## Determination of the pressure that yields a prescribed density in CO2 (Cmce)

The pressure at which the density of CO2 (Cmce) reaches 1.69 g/cm³, within 0.01 g/cm³, is sought here by calculations with HSE06+D3 in VASP. The settings considered here are restricted to 0, 0.5, 1 and 2 GPa.

A first calculation at 0 GPa gives 1.61 g/cm³. It is known that pressure raises the density. With the current value too low, the calculation was therefore repeated at 0.5 GPa, which yielded 1.69 g/cm³. The result is therefore sufficiently close to the target of 1.69 g/cm³, and no further runs were needed.